Which of 11 crystals that contain strontium has a formation energy of −2.666 eV/atom, within 0.100 eV/atom? To find out, we calculate the formation energy with MACE-MPA-0 in MACE, one candidate at a time.

Before starting, it helps to look at the volume per atom of the candidates, which earlier calculations have already provided.

| candidate | volume per atom (Å³) |
|---|---|
| K5Sr2P3 (Fmmm) | 33.00 |
| SrCaTiSnO6 (I-4) | 12.56 |
| Sr2HfPbO6 (Pmm2) | 15.08 |
| SrPd2Sb2 (I4/mmm) | 24.27 |
| Ba3SrNb2O9 (P6_3/mmc) | 17.32 |
| Sr2ScNbO6 (I4/m) | 13.57 |
| SrAg4P2 (R-3m) | 20.16 |
| SrAl2InAs (P3m1) | 26.38 |
| SrZr2PbO6 (I4mm) | 15.08 |
| SrScFe4Ge4 (C2/m) | 16.43 |
| Sr2TaBiO6 (P4/mmm) | 15.64 |

To choose among the candidates, we relied on a trend seen in earlier results for crystals that contain strontium: a larger volume per atom mostly goes with a higher formation energy.

First we calculate SrAl2InAs, which gives −0.293 eV/atom.

This is too high, so we next take a crystal with a smaller volume per atom: Sr2HfPbO6, whose volume per atom is 15.08 Å³. It gives −2.643 eV/atom.

That matches the target of −2.666 eV/atom, and so this crystal is the one sought. The search took two runs in total.